**Finding the pressure that gives ZrNb3Al2C2 (P3m1) a chosen lattice parameter a**

This section determines the pressure that brings the lattice parameter a of ZrNb3Al2C2 (P3m1) to 3.1187 Å within 0.0020 Å. The calculations use PBEsol in GPAW. The calculations cover only the settings 0, 1.5, 3 and 6 GPa.

The first run, at 0 GPa, gives 3.1276 Å. The value so far is too high. Since pressure usually shortens the lattice parameters, the next run moves to 3 GPa, which gives 3.1099 Å. A linear estimate from the last two runs places the target near 1.5 GPa. We run at 1.5 GPa, the closest available setting, and obtain 3.1186 Å. This lies within the tolerance, and the search ends after three runs.